A crystal with a target change in volume per atom from a set of zinc-doped crystals

Among 11 zinc-doped crystals, we search for one with a change in volume per atom of 1.37 %, within 0.10 %. Candidates are calculated one at a time with SevenNet-0+D3(BJ) in SevenNet 0.13.0. Each candidate's distance to the site's neighbours, as obtained in earlier calculations, is given in the table.

```
candidate   crystal structure                                                              defect  mean distance to neighbours (Å)
AlGaIn2P4                P3m1                                          Zn-doped, cell of 32 atoms                             2.40
ScAl2InO6               P-3m1                                          Zn-doped, cell of 30 atoms                             2.06
Ga4TeSe3                 P3m1                                          Zn-doped, cell of 32 atoms                             2.58
GaAgSe2                 I-42d                                          Zn-doped, cell of 40 atoms                             2.44
AlGaIn2O6               P-6m2                                          Zn-doped, cell of 40 atoms                             2.05
CdCl2                    R-3m                                          Zn-doped, cell of 36 atoms                             2.49
AlGaSeS                  P3m1                                          Zn-doped, cell of 32 atoms                             2.36
Al3GaO6                    R3                                          Zn-doped, cell of 40 atoms                             2.09
CaMgSi2O6                C2/c                                          Zn-doped, cell of 40 atoms                             2.11
Al3Ga2InN6               P3m1                                          Zn-doped, cell of 36 atoms                             2.06
ScInCu2O4               P-3m1  Zn-doped, −1% biaxial strain in the (0001) plane, cell of 32 atoms                             2.12
```

Earlier results for zinc-doped crystals show that those with a larger distance to the site's neighbours mostly have a smaller change in volume per atom, which guides the choice.

1. Zn-doped CdCl2 comes first and gives −1.15 %.
2. This is too low, so a crystal with a smaller distance to the site's neighbours is next: Zn-doped AlGaIn2O6, at 2.05 Å. It gives 1.32 %.

The result is within tolerance, and the search ends with this crystal after two runs.